Screening of silicon vacancies in crystals that contain tin for a target defect formation energy

It is to be found which of 12 silicon vacancies in crystals that contain tin reaches a defect formation energy of 2.5 eV to within 0.1 eV. For this, LDA calculations in CP2K 2026.2 are run on one candidate at a time.

For each candidate, the outward shift of the neighbours has been determined in earlier calculations. These values are collected in the table below.

| candidate | crystal structure | defect | mean outward shift of neighbours (Å) |
|---|---|---|---|
| Si3Ge4Sn | P3m1 | Si vacancy (site 1 of 3), cell of 31 atoms | -0.080 |
| Si5Ge2SnC4 | Cm | Si vacancy (site 2 of 5), cell of 23 atoms | -0.457 |
| Si5Ge3SnC3 | Cm | Si vacancy (site 1 of 5), cell of 23 atoms | 0.184 |
| Si4Ge3Sn | P3m1 | Si vacancy (next to 1 Ge and 3 Si), cell of 31 atoms | -0.553 |
| Si2GeSn | Pmm2 | Si vacancy (next to 2 Ge and 2 Si), +1.5% biaxial strain in the (001) plane, cell of 31 atoms | -0.222 |
| Si7Sn | P-43m | Si vacancy (next to 3 Si and 1 Sn), cell of 31 atoms | -0.357 |
| Si4Ge5Sn | R3m | Si vacancy (site 1 of 4), cell of 29 atoms | -0.257 |
| Si14GeSn | P-42m | Si vacancy (site 5 of 5), cell of 31 atoms | -0.144 |
| Si2Ge3Sn | P3m1 | Si vacancy (site 2 of 4), cell of 47 atoms | -0.553 |
| SiGeSn | P3m1 | Si vacancy (next to 3 Si and 1 Sn), cell of 23 atoms | -0.472 |
| Si6Ge7Sn | R3 | Si vacancy (site 1 of 2), cell of 27 atoms | -0.299 |
| Si3Sn | P-4m2 | Si vacancy (next to 2 Si and 2 Sn), cell of 31 atoms | -0.465 |

For silicon vacancies in crystals that contain tin, it is known from earlier results that a larger outward shift of the neighbours mostly goes with a higher defect formation energy. Candidates are chosen with this in mind.

A first calculation was made for the Si vacancy in SiGeSn, giving 1.6 eV.

The value is too low. The search moves to a larger outward shift of the neighbours. For the Si vacancy in Si6Ge7Sn, with -0.299 Å, the result is 2.8 eV.

Drawing a straight line through the last two results gives an outward shift of the neighbours of about -0.342 Å for the target. Among those left, the Si vacancy in Si7Sn (-0.357 Å) is nearest, and it yielded 2.5 eV.

Since this crystal meets the target, it is taken as the result of the search, which required three runs.